The aim is a minimum direct gap of 0.433 eV for Ga3InSe3S (P3m1), with a tolerance of 0.020 eV. The required strain along [1-100] under uniaxial stress is located by a series of PBE+D3(BJ) calculations in VASP 6.6.1. The settings considered here are restricted to 0, +1.5, +3 and +4.5 %.

A first calculation at 0 % gives 0.548 eV. The first calculation used the setting at one end of the range and gave a value above the target. The search was accordingly restricted to the remaining side, where +1.5 % yielded 0.440 eV. With this value, the target of 0.433 eV is met within the tolerance, so the search was ended after two runs.